Control of the basal-plane Drude plasma energy of Os (hcp) by pressure

The target is a basal-plane Drude plasma energy of 7.928 eV ± 0.006 eV for Os (hcp). The required pressure is found from PBE runs in VASP. Calculations are available only at 0, 1.5, 3, 4.5 and 6 GPa.

A first calculation at 0 GPa yields 7.871 eV. Since the first run used an end setting and fell short, the remaining candidates lie on one side only. The next run, at 1.5 GPa, gives 7.901 eV. The last two results, joined by a straight line, meet the target near 2.9 GPa. At 3 GPa, the closest available setting, the value is 7.932 eV. This is within tolerance, and the search ends.